# Candidates among crystals of space group P-43m for a wanted volume per atom

Here is how I searched 12 crystals of space group P-43m for a volume per atom of 28.36 Å³, within 0.60 Å³. The runs used PBEsol+D3 in SIESTA 5.4.2, one candidate at a time.

For guidance I used the mean atomic mass, which is known for all of them:

| candidate | mean atomic mass (u) |
|---|---|
| Hg4TeSe3 | 145.9 |
| Na3CaLuSe4 | 66.7 |
| Ga4AsP3 | 55.8 |
| Ga3BN4 | 34.5 |
| Al4AsP3 | 34.5 |
| Mg4TeSe3 | 57.7 |
| Al3InAs4 | 61.9 |
| Ga3BAs4 | 65.0 |
| Cd4TeSe3 | 101.8 |
| Al4As3P | 45.5 |
| Ca4H3F5 | 21.5 |
| Al3BAs4 | 48.9 |

Earlier results help here. For crystals of space group P-43m, those with a higher mean atomic mass mostly show a larger volume per atom. So the mean atomic mass guides the search.

1. The first candidate was Al3BAs4. Its volume per atom came out at 20.41 Å³.
2. That falls short. A crystal with a higher mean atomic mass should help, so I ran Cd4TeSe3, whose mean atomic mass is 101.8 u. It gave 28.95 Å³.

This one fits, so I stopped here.